**Ti2CN (P4/mmm): the pressure that gives a chosen volume per atom**

The volume per atom of Ti2CN (P4/mmm) is to be brought to 9.453 Å³, within 0.010 Å³, by choosing the pressure. The calculations use VASP with PBEsol. Calculations can be done at 0, 2, 4, 6 and 8 GPa and at no other setting.

A first calculation at 6 GPa yields 9.389 Å³. It is known that pressure lowers the volume per atom. With the current value too low, the search continues at 2 GPa, which yields 9.515 Å³. By a linear estimate from the last two runs, the target lies at about 4.0 GPa. The next run is at 4 GPa, the nearest available setting, and gives 9.451 Å³. The result lies close enough to 9.453 Å³, so the search stops after three runs.